The aim is to identify which of 11 crystals of space group P4/mmm that contain lead has a longitudinal speed of sound of 2.596 km/s, within 0.090 km/s. The longitudinal speed of sound is calculated for one candidate at a time with MACE-MPA-0 in MACE.

The mean atomic mass is known for all candidates, as shown in the table.

| candidate | mean atomic mass (u) |
|---|---|
| BaNb2PbO6 | 63 |
| Ba2SrPbO | 117 |
| CdPbS2 | 96 |
| BaPbSO2 | 82 |
| TiPbSO2 | 64 |
| SrSnPb2 | 155 |
| Pb2SeS | 131 |
| ZrTaPb2O6 | 78 |
| Hf2SnPbO6 | 78 |
| Ba3HfPb2O9 | 77 |
| Sr2NbPbO6 | 57 |

In earlier results for crystals of space group P4/mmm that contain lead, the mean atomic mass and the longitudinal speed of sound mostly move in opposite directions: a higher mean atomic mass goes with a lower longitudinal speed of sound. This trend is used in selecting the next candidate.

ZrTaPb2O6 was calculated first and yielded 5.011 km/s.

To bring the value down, the search moved to a higher mean atomic mass: SrSnPb2, with 155 u, gave 2.611 km/s.

The target of 2.596 km/s is thereby met within the tolerance, and this crystal is identified as the one sought.